Share of As replaced by Sb needed for a chosen bulk modulus in AlAs (zinc blende)

We look for the share of As replaced by Sb at which AlAs (zinc blende) has a bulk modulus of 64.77 GPa, within 0.90 GPa. The runs use r2SCAN+D3(BJ) in VASP. We can only run the calculations at 0, 25, 50, 75 and 100 %.

First run: 0 %, giving 78.92 GPa. The first run used an end setting and gave a value that was too high. Only settings on one side remain. The next is 50 %, which gives 66.66 GPa. The change was in the right direction but too small. A run further on, at 100 %, gives 57.92 GPa. At 50 % and 100 % the value is on opposite sides of the target. A run at 75 % gives 61.98 GPa. Between 50 % and 75 % there is no further setting to try. Their results enclose the target of 64.77 GPa, yet neither meets the tolerance. The best is 50 %, at 66.66 GPa. A linear estimate puts the target at about 60 %.

Here are all the runs, in the order they were carried out.

| share replaced (%) | bulk modulus (GPa) |
|---|---|
| 0 | 78.92 |
| 50 | 66.66 |
| 100 | 57.92 |
| 75 | 61.98 |